Search over pressure for LaYGa2O6 (R32). Target minimum direct gap: 5.7 eV within 0.1 eV. Each run is an HSE06@PBE calculation in GPAW. The input structures had been relaxed with PBE first. The choice is limited to 0, 5, 10 and 15 GPa. Runs at other settings are not possible.

Starting point: 0 GPa. Result: 5.1 eV.

An extreme setting was used for the first run. The value it gave was too low. The search can only move one way from there. 10 GPa came next. It gave 5.7 eV.

This lies within the tolerance. The search ends.